Band gap of Cd2SiGeP4 (I-4) as a function of share of P replaced by As

The task is to locate the share of P replaced by As for which the band gap of Cd2SiGeP4 (I-4) equals 2.1 eV, with a tolerance of 0.1 eV. All runs use HSE06 in VASP. The calculations start from structures previously relaxed with r2SCAN. Runs can be carried out at 0, 25, 50, 75 and 100 %, and at no other settings.

The first run, at 50 %, gives 1.6 eV.

With the result below the target and no direction yet known, a second run at 100 % is needed. It gives 1.0 eV.

A straight line through the last two runs reaches the target at about 8 %. The nearest available setting is 0 %, which gives 2.1 eV.

With 2.1 eV at 0 %, the target of 2.1 eV is met, and three runs were needed.